The task is to find the strain along [001] under uniaxial stress at which TiAg (P4/nmm) has a minimum optical phonon frequency of 96.17 cm⁻¹, to within 0.50 cm⁻¹. Calculations with LDA, run in VASP, are used for this. The admissible settings are -1.5, -0.75, 0, +0.75 and +1.5 %, and no values between them are computed.

The search starts at 0 %. The result there is 100.70 cm⁻¹.

This is too high. One run does not show which direction to take, so a second run is made at -1.5 %, giving 105.28 cm⁻¹.

A linear estimate gives about +1.48 %. The next run uses the nearest available setting, +1.5 %, and yields 95.86 cm⁻¹.

Since this value is within the tolerance, no further run is needed. In total, the search took three runs.